At what thickness of a film with (110) faces does the surface energy of AlFe (CsCl type) reach 1.54 J/m², within 0.02 J/m²? Calculations with SevenNet-l3i5 in SevenNet answer the question. Runs were possible at a fixed set of values, namely 4.1, 6.1, 8.1 and 10.2 Å.

The first run, at 4.1 Å, gives 1.88 J/m².

The first run sat at one end of the range of settings, and its result came out too high. That leaves settings on one side only. The next run, at 6.1 Å, gives 1.73 J/m².

That was the right direction, just too short a step. So we push on to 8.1 Å. The result is 1.60 J/m².

The step helped, but it fell short. We go further, to 10.2 Å. There the value is 1.55 J/m².

This meets the target closely enough, and the search ends.